Among 11 films with (110) faces, a crystal with an ionisation energy of 5.66 eV, within 0.10 eV, is sought. Calculations with LDA in VASP 6.6.1 are carried out for one candidate after another. All calculations were performed on structures previously relaxed with PBEsol. The following table lists the candidates together with their band gap, taken from earlier calculations.

| candidate | crystal structure | film | band gap (eV) |
|---|---|---|---|
| GeSnO4(110) | I4_1md | 9.2 Å | 1.68 |
| Mg5Zn5Te6Se4(110) | – | 11 Å, Se at the surface | 1.62 |
| SnC(110) | zinc blende | 7.1 Å, H-capped | 2.10 |
| ScN(110) | rock salt | 6.3 Å | 0.80 |
| SnPb4Se5(110) | I4/mmm | 12.1 Å | 0.59 |
| CuCl(110) | zinc blende | 7.5 Å | 1.49 |
| InN(110) | zinc blende | 3.5 Å | 1.15 |
| Si3SeO5(110) | – | 11 Å, Se at the surface | 2.38 |
| YSc3InN5(110) | I4mm | 6.9 Å | 0.81 |
| Sc2InN3(110) | I4/mmm | 6.8 Å | 1.27 |
| Cu4SO(110) | P-43m | 6.4 Å | 0.63 |

In the earlier results for films with (110) faces, the ionisation energy was mostly higher for crystals whose band gap is larger. This trend guided the order in which candidates were examined.

1. For the first candidate, CuCl(110), a value of 5.54 eV is found.
2. The last value lies below the target. Moving to a larger band gap, Mg5Zn5Te6Se4(110) (1.62 eV) is calculated, and 5.72 eV is obtained.

The target of 5.66 eV is matched within the tolerance by this crystal, and the search was closed after two runs.